At which biaxial strain in the (100) plane does the volume per atom of Cd3HgTe3S (Pm) reach 31.952 Å³, within 0.040 Å³? PBEsol calculations in VASP 6.6.1 answer this. Calculations are available only at the following settings: -0.5, 0, +0.5 and +1 %.

The search begins at 0 %, with a result of 31.836 Å³.

The value so far is too low. Since stretching a crystal usually gives it more volume, the next run uses +1 %, which gives 32.211 Å³.

Drawing a straight line through the last two results puts the target near +0.31 %. At +0.5 %, the nearest setting, the value is 32.022 Å³.

No available setting meets the target of 31.952 Å³. The results for the neighbouring settings 0 % and +0.5 % bracket it, but neither lies within the tolerance. The closest is +0.5 %, with 32.022 Å³. A straight line between the two results reaches the target at about +0.31 %.

The table lists each of these runs in sequence.

| strain (%) | volume per atom (Å³) |
|---|---|
| 0 | 31.836 |
| 1 | 32.211 |
| 0.5 | 32.022 |